### Search over strain along [1-100] under uniaxial stress for a target minimum direct gap of AlGa5As5P (P3m1)

The strain along [1-100] under uniaxial stress giving a minimum direct gap of 0.470 eV ± 0.007 eV for AlGa5As5P (P3m1) is sought. Runs are made with PBE in ABINIT. No settings other than 0, +0.5, +1 and +1.5 % can be run.

At 0 %, 0.485 eV is obtained.

+0.5 % was chosen next, because the first run, made at one end of the range, had given a value that was too high and left settings on only one side. It gave 0.450 eV. No available setting reaches 0.470 eV within the tolerance. The target falls between the results at 0 % and +0.5 %, two neighbouring settings. Of these, 0 % is closer, with 0.485 eV. A linear estimate between the two results places the target at about +0.21 %.